For FeSe (Cmme), we search for the pressure that brings the maximum atomic spin moment to 2.52 μB, allowing a deviation of 0.01 μB. All runs use r2SCAN in VASP 6.6.1. The atomic positions and cell shapes come from an earlier relaxation with rev-vdW-DF2. Only the following settings are available for runs: 0, 1, 2 and 4 GPa.

A first calculation at 2 GPa yields 2.59 μB. We are above the target and do not yet know in which direction the value falls, so a second run is made at 1 GPa. It yields 2.63 μB. If the value changes linearly, the target lies at about 3.7 GPa. So we take 4 GPa, the nearest setting, and find 2.52 μB. Since this is within the tolerance, the search is finished after three runs.